## Adjustment of biaxial strain in the (11-20) plane to reach the required in-plane stress of SiGe3 (R3m)

At which biaxial strain in the (11-20) plane does the in-plane stress of SiGe3 (R3m) come to 2.12 GPa, within 0.20 GPa? SevenNet-0 calculations in SevenNet 0.13.0 were used to find out. Runs were restricted to -2.4, -1.2, +1.2 and +2.4 %.

At −2.4 %, the initial run yielded −2.49 GPa. It was known that more stretching needs more tensile stress. As the current value was too low, the search moved to +1.2 %, which gave 1.07 GPa. A straight-line estimate through the last two results gave roughly +2.3 %. Rounded to the nearest available setting, +2.4 %, this yielded 2.03 GPa. This was within the tolerance, and the search ended after three runs.